Which strain along [001] under uniaxial stress gives Si2Ge3Sn (Imm2) a transverse strain of 0.292 %? A deviation of up to 0.030 % is accepted. The transverse strain is calculated with r2SCAN in VASP 6.6.1. The choice of setting is limited to -1, -0.5, +0.5 and +1 %.

A first calculation at -0.5 % gives 0.136 %.

The value so far is too low. Since a crystal that is stretched in one direction usually shrinks across it, the next setting is -1 %. It gives 0.276 %.

This is within the tolerance. The search ends.